## Adjustment of pressure to reach a specified density for Ca3Ga (Fm-3m)

For Ca3Ga (Fm-3m), the pressure yielding a density of 2.90 g/cm³ to within 0.03 g/cm³ is sought. BLYP calculations with VASP 6.6.1 are used for this purpose. The search was confined to the discrete settings 0, 2, 4 and 6 GPa.

The search is started at 6 GPa, where 3.03 g/cm³ is obtained. Because pressure raises the density and the current value was too high, 2 GPa was chosen for the next run, giving 2.72 g/cm³. A straight line through the last two runs reaches the target at about 4.3 GPa. The nearest available setting, 4 GPa, gives 2.89 g/cm³. The tolerance is therefore satisfied, and the search was completed after three runs.